To find the share of B replaced by Ga that gives BP (zinc blende) a Young's modulus of 377 GPa (within 10 GPa), I ran a series of PBEsol calculations in VASP. Runs can be set up at 0, 25, 50, 75 and 100 %, but not at any setting other than these.

The first calculation is at 100 % and yields 133 GPa. The first run used a setting at one end of the range, and its value came out too low. That leaves only the settings on one side, so the next run uses 50 %. It gives 203 GPa.

The result moved toward the target but did not reach it. A run further along, at 0 %, gives 371 GPa. That counts as a match for the target, and the search is finished after three runs.